We seek the share of Ga replaced by Al that brings the density of Ga4Sb3P (Amm2) to 4.3 g/cm³, within 0.1 g/cm³, using PBEsol calculations in Quantum ESPRESSO 7.5. Restriction: the setting is limited to 0, 25, 50, 75 and 100 %.

Starting at 100 %: 3.9 g/cm³.

The starting setting was at one end of the range, and it fell short. Hence only settings on the opposite side are left, and 50 % is tried next, giving 4.6 g/cm³.

A straight line through the last two runs reaches the target at about 71 %. The nearest available setting is 75 %, which gives 4.3 g/cm³.

That meets the target: 75 %, with 4.3 g/cm³, after three runs.